Using PBE+D3(BJ) in VASP 6.6.1, we look for the number of layers that brings the minimum direct gap of GaInSe2 (P-3m1) to 0.7 eV, allowing a tolerance of 0.1 eV. Calculations are available only at the following settings: 1, 2, 3 and 4 layers.

We begin at 3 layers, where the calculation yields 0.9 eV. Being above the target, this result calls for a second run to fix the direction. At 1 layer, the value is 1.6 eV. Since the value moved in the wrong direction, we turn to 4 layers, on the opposite side, which gives 0.7 eV. With the result now inside the tolerance, the search ends. It required three runs in all.